The search covers 11 crystals of space group R3m and looks for an effective hole mass of 2.169 mₑ within 0.030 mₑ. Each candidate is calculated in turn with PBEsol in VASP.

From earlier calculations, the candidates have the following values of minimum direct gap:

```
candidate    minimum direct gap (eV)
Ti4NiPt3Ge4                      1.2
Al2In3P5                         1.2
AlGa4As3P2                       0.9
BaSnPCl                          1.1
Zn5Te2Se2S                       0.3
Mg4HgS5                          1.3
Zn2Be3Cd2S7                      1.7
Sc2AlInN4                        1.5
Al3InP4                          2.0
Sc4GaN5                          2.5
ZnGa4As4S                        0.5
```

Earlier results for crystals of space group R3m indicate that those with a larger minimum direct gap mostly have a larger effective hole mass, and the search uses this.

The search starts with Zn5Te2Se2S, whose effective hole mass comes out as 0.213 mₑ. This is too low, so the next candidate has a larger minimum direct gap: Sc4GaN5, with 2.5 eV. It gives 2.181 mₑ. The search stops here, since this crystal matches 2.169 mₑ.